### The ionisation energy of films that contain silicon: selection of a crystal with the wanted value

The ionisation energy is calculated with HSE06@PBE in GPAW 26.7.0 for one candidate at a time, until one of 14 films that contain silicon gives 9.132 eV within 0.200 eV. Structures relaxed beforehand with PBE were used. For each candidate, the band gap from previous calculations is shown in the table below.

| candidate | crystal structure | film | band gap (eV) |
|---|---|---|---|
| Si3Ge(001) | C2/m | 13.4 Å, H-capped | 1.644 |
| Si2CN4(100) | Aea2 | 11.1 Å | 5.128 |
| Y2Si2O7(110) | C2/m | 5.4 Å | 5.359 |
| Mg3Si3Se2O7(001) | – | 7 Å, Se at the surface | 2.008 |
| Si3GeC2(110) | C222_1 | 9.1 Å | 1.010 |
| HfSiO4(100) | I-4m2 | 3.7 Å | 5.507 |
| Si2Ge(010) | Imm2 | 17.7 Å, H-capped | 1.365 |
| Mg2SiSnN4(100) | I-4 | 4.7 Å | 1.690 |
| HfSiC2(11-20) | P3m1 | 8.3 Å | 1.406 |
| MgSiO3(100) | C2/m | 18.8 Å | 6.250 |
| ZrSiO4(001) | I4_1/a | 5.3 Å | 6.119 |
| SiGe(100) | Pmma | 15.8 Å, H-capped | 1.366 |
| Si5Ge(100) | I-4m2 | 3.9 Å, H-capped | 2.874 |
| SiGeO4(100) | Cmmm | 15.3 Å | 4.396 |

In choosing among the candidates, use is made of the observation that, for films that contain silicon, a larger band gap mostly goes with a higher ionisation energy. An ionisation energy of 7.452 eV is obtained for Si2CN4(100), the first candidate. The result is too low. MgSiO3(100), whose band gap is larger at 6.250 eV, follows and gives 9.103 eV. This matches 9.132 eV within the tolerance, so the search is concluded with this crystal.